Calculations with PBEsol in VASP 6.6.1 were run to find the biaxial strain in the (0001) plane that brings the mean nearest-neighbour distance of NiS (R3m) to 2.234 Å, within 0.002 Å. Only the following settings are available for the runs: -2, -1, 0, +1 and +2 %.

The search begins at 0 %, which gives 2.212 Å. It is known that stretching a crystal usually moves its atoms apart. As the current value is too low, the next setting is +2 %, and it gives 2.239 Å. The results at 0 % and +2 % lie on either side of the target. The run at +1 % in between yields 2.234 Å. This lies within the tolerance, and the search ends here.